Targeting a given density of states near the Fermi level within crystals that contain titanium

Calculations with optB86b-vdW in VASP were performed for one candidate at a time, to identify which of 11 crystals that contain titanium has a density of states near the Fermi level of 0.49 states/eV per atom within 0.03 states/eV per atom. Atomic positions and cell parameters were taken from earlier relaxations with PBEsol.

The candidates and their known values of mean atomic mass are given in the table below.

| candidate | mean atomic mass (u) |
|---|---|
| Ti2CoCu (P4/mmm) | 55 |
| Ti2TaAl3 (Pmmm) | 60 |
| Ti2SiC (R-3m) | 34 |
| Sr2TiRuO6 (I4/m) | 42 |
| TiSi (Pnma) | 38 |
| TiTlNi (P-62m) | 104 |
| ZrTi (P-3m1) | 70 |
| TiWSi2Ge2 (F222) | 72 |
| TiIrRu2 (P4/mmm) | 111 |
| TiN (rock salt) | 31 |
| Ti2MoN3 (P-3m1) | 39 |

Within crystals that contain titanium, earlier results link a higher mean atomic mass to a higher density of states near the Fermi level in most cases. The candidates were chosen on this basis.

For Ti2CoCu, the first candidate, the calculated density of states near the Fermi level is 1.34 states/eV per atom. Since the value exceeds the target, TiN was taken next because of its lower mean atomic mass of 31 u. The result is 0.41 states/eV per atom. A straight line through the last two results puts the target at a mean atomic mass of about 33 u. Of the remaining candidates, Ti2SiC (34 u) comes nearest and gives 0.46 states/eV per atom. This crystal meets the criterion, and the search stops here.